**The biaxial strain in the (001) plane at which Nb2InCoS2 (Pm) reaches a given mean nearest-neighbour distance**

This part of the data set asks at which biaxial strain in the (001) plane the mean nearest-neighbour distance of Nb2InCoS2 (Pm) reaches 2.377 Å, within 0.001 Å. The answer comes from calculations with SevenNet-0 in SevenNet 0.13.0. Calculations exist at -1.5, 0, +1.5 and +3 %. Settings in between were not run.

Starting at +3 %, the calculation gives 2.384 Å.
At this point the value is too high. The search continues on the side given by the fact that stretching a crystal usually moves its atoms apart, which leads to +1.5 % and a result of 2.377 Å.
That lies close enough to the target of 2.377 Å, so no further runs are needed.